**Protocol: the biaxial strain in the (100) plane needed for a target volume per atom of Li3PO4 (Pmn2_1)**

I want to find the biaxial strain in the (100) plane at which Li3PO4 (Pmn2_1) has a volume per atom of 9.85 Å³, within 0.02 Å³. For this, I run PBE calculations in VASP 6.6.1. The set of settings I can compute is fixed to -1.5, -0.75, 0, +0.75 and +1.5 %, and no other setting can be checked.

My first calculation is at -1.5 %, with a result of 9.75 Å³. So far the value is too low. It is known that stretching a crystal usually gives it more volume. I therefore choose 0 % as the next setting and obtain 9.93 Å³. I estimate the target at about -0.67 % with a straight line through the previous two runs. Running at -0.75 %, the nearest setting, I obtain 9.84 Å³. That meets the target of 9.85 Å³ within the tolerance, and the search ends after three runs.